**Search among crystals that contain selenium for a target density**

We search 16 crystals that contain selenium for a density of 6.55 g/cm³ within 0.10 g/cm³. The density of each candidate is calculated separately with PET-OMat-S+D3(BJ) in UPET 0.3.1. The mean atomic mass is available for all candidates and appears in the following table.

```
candidate      structure  mean atomic mass (u)
Ga3Se2S               Cm                 66.53
Mg8TeSe3S4          P3m1                 42.95
Mo2TeSeS2           P3m1                 77.10
Zr4Se3S5            P3m1                 63.51
Sn3Se5S             P31m                 87.01
GaCuSeS               Cc                 61.08
ZnSe              P4/nmm                 72.18
W2TeSe3            P-3m1                122.03
Hf2SeS3             P3m1                 88.69
GaInSeS               Cm                 73.89
In2SeS            P6_3mc                 85.17
GaIn3Se3S           P3m1                 85.39
Mg5ZnHg2Se4S4         P1                 64.51
BiSeBr              Pnma                122.62
NaIn2AgSe4           I-4                 84.55
AlInTeSe              Pm                 87.09
```

Earlier results are available for crystals that contain selenium. They show that the density mostly rises with the mean atomic mass, so a higher mean atomic mass points to a higher density. This guides the selection.

The first candidate is Ga3Se2S, with a density of 4.69 g/cm³. The value lies below the target. The next choice is Hf2SeS3, with a higher mean atomic mass of 88.69 u. It gives 6.63 g/cm³. The target is met by Hf2SeS3, at 6.63 g/cm³. In total, two runs were made.